Finding the strain along [001] under uniaxial stress that gives LaAlO3 (I4/mcm) a chosen band gap

At which strain along [001] under uniaxial stress does LaAlO3 (I4/mcm) reach a band gap of 3.326 eV, within 0.020 eV? We answer this with PBEsol calculations in VASP 6.6.1. The structures had been relaxed beforehand with PBE. The available settings are -1, 0, +1 and +2 %, and runs are limited to these.

We start at 0 % and obtain 3.446 eV. That is too high, and one run does not show which way to go, so a second run follows at +1 %. It gives 3.313 eV. Since this falls within the tolerance, no further run is needed.